## Target volume per atom of CrOsO6 (P4/mbm): search over the biaxial strain in the (001) plane

At which biaxial strain in the (001) plane does CrOsO6 (P4/mbm) reach a volume per atom of 11.87 Å³, within 0.02 Å³? This is answered with PBEsol calculations in SIESTA. Only the settings -1, -0.5, 0, +0.5 and +1 % are available for calculation.

The search starts at −1 %, which gives 11.43 Å³. The last result was too low. The relevant physical fact is that stretching a crystal usually gives it more volume. Accordingly, −0.5 % was chosen next. This run gave 11.54 Å³. A linear estimate gives about +1.00 %. The nearest setting that can be used is +1 %. It gives 11.88 Å³. The deviation from 11.87 Å³ is within the tolerance. In total, the search took three runs.

Every run described above appears in the table below, listed in the order it was made.

\begin{tabular}{lr}
\hline
strain (\%) & volume per atom (Å³) \\
\hline
-1 & 11.43 \\
-0.5 & 11.54 \\
1 & 11.88 \\
\hline
\end{tabular}